Among 13 crystals that contain zinc, one with a maximum zone-centre phonon frequency without LO shift of 357.65 cm⁻¹ (tolerance 20.00 cm⁻¹) is sought. Each candidate is calculated in turn at the r2SCAN+rVV10 level in the unnamed plane-wave code.

For all candidates the mean atomic mass is available in advance:

| candidate | mean atomic mass (u) |
|---|---|
| ScZnInO4 (R3m) | 41 |
| MgZnSn2O6 (R3) | 42 |
| ZnPbS2 (P6_3mc) | 84 |
| Zn2Cd2SeS3 (P3m1) | 66 |
| MgHf2ZnO6 (R3) | 54 |
| ZnPbTe2 (P6_3mc) | 132 |
| ZnO (P4/nmm) | 41 |
| ZnCdO2 (P3m1) | 52 |
| MgZnO2 (P3m1) | 30 |
| CdZnS2 (P3m1) | 60 |
| MgZnGe2O6 (R3) | 33 |
| ZnSiGe2O5 (P3m1) | 35 |
| ZnHg2SeS2 (P3m1) | 102 |

The selection uses a trend from earlier results for crystals that contain zinc: where the mean atomic mass is higher, the maximum zone-centre phonon frequency without LO shift is mostly lower.

The first candidate is ZnCdO2. Its maximum zone-centre phonon frequency without LO shift comes out as 557.85 cm⁻¹. The result exceeds the target. The next candidate has a higher mean atomic mass: ZnPbS2 (84 u), which gives 353.77 cm⁻¹. This is the required crystal. The search is complete after two runs.